# Finding a crystal with a given formation energy among crystals that contain iodine

Task: among 9 crystals that contain iodine, find one with a formation energy of -1.65 eV/atom, within 0.04 eV/atom. Each candidate is calculated in turn with PBEsol+D3 in SIESTA.

Earlier calculations give the volume per atom of each candidate. The table lists them.

```
candidate           volume per atom (Å³)
SnH5CI2BrN2 (Pm)                    18.3
Na2Li2I2O (I4/mmm)                  21.0
K2Li2I2O (I4/mmm)                   27.3
Li6HS2I (C2)                        17.2
Ca2MgHgI2N2 (Cmm2)                  25.1
SnH5CIBr2N2 (Pm)                    17.6
SnH5CI3N2 (Amm2)                    19.6
RbI (CsCl type)                     41.3
Rb2GeSnI6 (P4/mmm)                  42.4
```

Earlier results for crystals that contain iodine help here. In these, the formation energy is mostly lower when the volume per atom is larger.

1. First candidate: SnH5CI3N2. Result: -0.66 eV/atom.
2. Above the target. The next candidate, RbI, has a larger volume per atom of 41.3 Å³. It gives -1.95 eV/atom.
3. Too low. Next is K2Li2I2O, whose volume per atom is smaller (27.3 Å³). The result is -1.64 eV/atom.

This is the crystal we were looking for.